**Finding the share of P replaced by As that gives La2Be3P4 (P-6m2) a chosen density**

At which share of P replaced by As does the density of La2Be3P4 (P-6m2) reach 3.947 g/cm³, to within 0.050 g/cm³? Calculations with PBE in VASP are used to find out. Only the settings 0, 25, 50, 75 and 100 % are available for calculation.

Starting at 75 %, we obtain 4.338 g/cm³.

The value is too high. A single run cannot tell us in which direction to move, so we try 100 % next, which gives 4.560 g/cm³.

A straight line through the last two runs reaches the target at about 31 %. The nearest available setting is 25 %, which gives 3.838 g/cm³.

The results at 25 % and 75 % bracket the target. The next run is therefore at 50 %, between them, and yields 4.098 g/cm³.

The search ends without a setting that fits. Between 25 % and 50 %, which sit next to each other among the available settings, the results bracket 3.947 g/cm³ but both miss the tolerance. The nearer one is 25 %, giving 3.838 g/cm³, and a straight-line estimate places the target at about 35 %.